## Among crystals that contain copper, a crystal with the wanted volume per atom

Which of 14 crystals that contain copper has a volume per atom of 21.885 Å³, within 0.500 Å³? To answer this, we run r2SCAN-L calculations in VASP, one candidate at a time. The table below lists the known mean atomic mass of each candidate.

```
candidate  structure  mean atomic mass (u)
Nb3AlCu2      P4/mmm                  72.1
V7Cu           Im-3m                  52.5
CuScO2          R-3m                  35.1
Mg3CuO4        Pm-3m                  25.1
TiAlCu6         Pmm2                  57.0
CaCu2Sn2      P4/nmm                  80.9
Cd8CuPt3       Pm-3m                 129.0
NiCuPdSn        Pmmm                  86.8
CaCu2Sn2      I4/mmm                  80.9
SrCuO2        P4/mmm                  45.8
MgScCu2      Heusler                  49.1
MgCuO2        P4/mmm                  30.0
In2Cu3Ag        P3m1                  88.0
CaCuO2        P4/mmm                  33.9
```

Earlier results for crystals that contain copper show that those with a higher mean atomic mass mostly have a larger volume per atom. I use this to guide the choice.

Our first calculation treats In2Cu3Ag and gives a volume per atom of 17.028 Å³. To raise the result, we look for a crystal with a higher mean atomic mass. Cd8CuPt3, at 129.0 u, gives 21.932 Å³. This ends the search: Cd8CuPt3 gives 21.932 Å³, close enough to the target, after two runs.